Search among crystals of space group Pmm2 for a target maximum zone-centre phonon frequency without LO shift

The aim was to find which of 11 crystals of space group Pmm2 had a maximum zone-centre phonon frequency without LO shift of 291.8 cm⁻¹, within 20.0 cm⁻¹. The maximum zone-centre phonon frequency without LO shift was calculated for one candidate at a time with PET-OMAD-S in UPET 0.3.1.

Each candidate's mean atomic mass was available in advance and is tabulated here.

```
candidate   mean atomic mass (u)
TiCu6Mo                       66
Ag3AuPb3Sb                   158
Al4SbP2N                      38
YInB2N4                       35
Ta2NbMoP4                     84
Ag3Au3Sn2                    144
GaIn3Sb3P                    101
Al2CdAg5                      88
Ti2NbAl5                      40
Ta5NbN6                       90
Ga4SbAs2N                     71
```

For crystals of space group Pmm2, earlier results indicated that the maximum zone-centre phonon frequency without LO shift was mostly lower when the mean atomic mass was higher. Candidates were picked on that basis.

The first calculation, for YInB2N4, returned 1117.5 cm⁻¹.

Above target, so the search moved to a higher mean atomic mass: Ag3AuPb3Sb (158 u) gave 128.4 cm⁻¹.

From the last two points, a straight line gave about 138 u for the mean atomic mass at the target. Ag3Au3Sn2, with 144 u, was nearest among those left and gave 175.7 cm⁻¹.

A linear estimate from the last two results placed the target near a mean atomic mass of 110 u. The closest candidate left was GaIn3Sb3P, at 101 u, which gave 278.9 cm⁻¹.

The match was found here, after four runs.